Which of 9 crystals of space group R3m that contain carbon has an elastic constant C12 of 125.79 GPa, within 3.00 GPa? We calculate the elastic constant C12 for one candidate at a time, with PET-OMat-S in UPET 0.3.1.

For each candidate, the formation energy comes from earlier calculations. They are listed here.

```
candidate  formation energy (eV/atom)
ZrMoSiC                        -0.385
TiNbMoC2                       -0.529
NbCrSiC                        -0.214
Ti3V2C2N3                      -1.202
HfMoSiC                        -0.390
HfWSiC                         -0.303
HfCrSiC                        -0.316
Ge4PbC5                         0.681
Si2Ge5C3                        0.469
```

Among crystals of space group R3m that contain carbon, a higher formation energy mostly goes with a lower elastic constant C12, according to earlier results. The search uses this to pick the next candidate.

We start with Ti3V2C2N3. The result is 160.30 GPa.

Too high. HfMoSiC has a higher formation energy, namely -0.390 eV/atom, so it comes next. It gives 126.92 GPa.

That is close enough to 125.79 GPa. The search among the crystals ends here.